Runs with rVV10 in VASP determine at which pressure the change in volume per atom of AlB3N4 (Amm2) comes to -3.6 %, within 0.2 %. Calculations can be run at 0.5, 1, 1.5 and 2 GPa only.

The first run, at 0.5 GPa, gives -1.4 %. Run one, at the limit of the range, gave too high a value, which leaves the settings on one side. Of these, 1.5 GPa is next and yields -3.7 %. This is within the tolerance. The search is complete after two runs. Exactly -3.6 % lies at about 1.457 GPa, by interpolation between runs.